Density of SrGaSiH (P3m1) as a function of biaxial strain in the (10-10) plane

We search for the biaxial strain in the (10-10) plane that brings the density of SrGaSiH (P3m1) to 4.18 g/cm³ ± 0.02 g/cm³, using SOGGA in VASP 6.6.1. No settings other than -2.4, -1.2, 0, +1.2 and +2.4 % can be run.

A first calculation at -1.2 % returns 4.43 g/cm³. Because stretching a crystal usually lowers its density, a value that is too high points to 0 % as the next setting. That run gives 4.35 g/cm³. A straight line through the two latest results crosses the target at roughly +2.5 %. With +2.4 % as the nearest available setting, the run gives 4.19 g/cm³. With the result this close to 4.18 g/cm³, within the tolerance, no further runs are needed. The search took three runs.

The table gives every run in the order of execution.

```
strain (%)  density (g/cm³)
-1.2                   4.43
0                      4.35
2.4                    4.19
```